### Determination of the strain along [010] under uniaxial stress at which Nb2Mo2CN3 (P2/m) attains a specified volume per atom

Calculations with PBE in VASP 6.6.1 are used to establish the strain along [010] under uniaxial stress that gives Nb2Mo2CN3 (P2/m) a volume per atom of 10.551 Å³, to within 0.010 Å³. Calculations are available only at the settings -2, -1, 0, +1 and +2 %.

The search is begun at 0 %, where 10.446 Å³ is found. Because stretching a crystal usually gives it more volume, a value that is too low indicates on which side the search should continue. Accordingly, +1 % is tried next, and 10.500 Å³ is obtained. A linear estimate from the last two results places the target near +1.9 %. The closest setting available is +2 %, which yields 10.555 Å³. The tolerance is met, and no further runs are needed. In all, three runs were made.